Locating a given volume per atom among crystals that contain indium

A search was made among 13 crystals that contain indium for a volume per atom of 12.2 Å³, within 0.7 Å³, with each candidate calculated in turn using r2SCAN in the unnamed code. The candidates are listed below together with their mean atomic mass, which was known in advance.

| candidate | structure | mean atomic mass (u) |
|---|---|---|
| Ga4In3As7 | R3m | 81.99 |
| AlGaIn2AsP3 | Cm | 61.77 |
| AlIn5AsP5 | P3m1 | 69.24 |
| YScAlInO6 | R3 | 37.17 |
| In2CdSe4 | I-4 | 93.99 |
| In3BAs2P2 | R3m | 70.88 |
| Al2InFe3Co6 | Immm | 57.49 |
| InSnBi | I4mm | 147.50 |
| ZnInPTe | R3m | 84.69 |
| Y2Sc3AlIn2N8 | Pmm2 | 42.58 |
| LiInO | C2/m | 45.92 |
| Mg2InN | R-3m | 44.36 |
| Ti4In2SiO | P-3m1 | 58.15 |

Among crystals that contain indium, a higher mean atomic mass had been found mostly to go with a larger volume per atom in earlier results. The search made use of this trend.

The search began with InSnBi, which gave a volume per atom of 28.6 Å³. As the value exceeded the target, the next candidate was In3BAs2P2, whose mean atomic mass was lower at 70.88 u. The result was 23.5 Å³. The value lay above the target, so the search moved to a lower mean atomic mass. For YScAlInO6, with 37.17 u, the calculation gave 11.4 Å³. A straight line through the last two results put the target at a mean atomic mass of about 39.40 u. Of the candidates left, Y2Sc3AlIn2N8 came nearest, at 42.58 u, and it gave 12.2 Å³. With this result the search was complete, as the crystal met the target.